We want the pressure at which MgF2 (rutile) has a volume per atom of 10.48 Å³. A deviation of up to 0.04 Å³ is acceptable. The calculations use r2SCAN in VASP 6.6.1. Runs are possible only at the settings 0, 2.5, 5, 7.5 and 10 GPa.

The first run is at 0 GPa. It gives 10.73 Å³.

The value so far is too high. We know that pressure lowers the volume per atom. This tells us which side to search. The next setting is 5 GPa, and it gives 10.29 Å³.

We draw a straight line through the last two results. It meets the target near 2.8 GPa. We run at 2.5 GPa, the closest setting, and get 10.50 Å³.

That is close enough to 10.48 Å³. No further run is needed.